We seek the share of Cu replaced by Ag that brings the mean nearest-neighbour distance of LiCuS (P4_2/mmc) to 2.4107 Å. The tolerance is 0.0060 Å. Calculations use r2SCAN in the unnamed plane-wave code. Calculations are available only at 0, 25, 50, 75 and 100 %.

The first run, at 75 %, gives 2.4985 Å. Too high so far. With one run, the way is unclear. We test 25 %, which gives 2.4230 Å. Still short of the target. A run further on, at 0 %, yields 2.4069 Å. It matches the target of 2.4107 Å within the tolerance. No further runs are needed. Interpolated, the setting for exactly 2.4107 Å is about 5.9 %.